Locating a crystal with a chosen density of states near the Fermi level among crystals of space group Fmm2

Among 10 crystals of space group Fmm2, we look for one with a density of states near the Fermi level of 0.927 states/eV per atom, within 0.020 states/eV per atom, calculating the density of states near the Fermi level with PBE in FLEUR for one candidate at a time. The crystal structures had been relaxed with PBEsol before these calculations. Below, the candidates are listed together with their known mean atomic mass.

```
candidate,mean atomic mass (u)
NbWMo,124
Ag2AuSn3,128
CoNi2PtB2,66
Co5Cu3,61
MnCoNi2B2,42
Ta2W2Mo,165
Fe3PtB2,64
FeCoNi2B2,42
Fe3NiB2,41
FeCo2NiB2,42
```

Earlier work on crystals of space group Fmm2 shows that their mean atomic mass and density of states near the Fermi level mostly move in opposite directions: a higher mean atomic mass tends to mean a lower density of states near the Fermi level. This informs our choice. We begin with FeCo2NiB2, whose density of states near the Fermi level comes out at 1.002 states/eV per atom. The result exceeds the target, which points to a higher mean atomic mass. We therefore take Co5Cu3 (61 u) and obtain 0.933 states/eV per atom. We find 0.933 states/eV per atom for Co5Cu3, which is within tolerance, so the search stops after two runs.